Using VASP with r2SCAN+rVV10, we search for the pressure at which the mean nearest-neighbour distance of ScInAsCl (R3m) comes to 2.570 Å within 0.005 Å. The calculations are limited to a fixed set of settings, namely 0, 2, 4 and 8 GPa.

A first calculation at 2 GPa yields 2.593 Å.

So far the value is too high. Since pressure usually brings the atoms closer together, the next run moves to the side that this points to, with 8 GPa, and gives 2.524 Å.

A linear estimate from the last two results puts the target near 4.0 GPa. We therefore run at 4 GPa, the closest available setting, and obtain 2.567 Å.

Since this lies within the tolerance, no further runs are needed.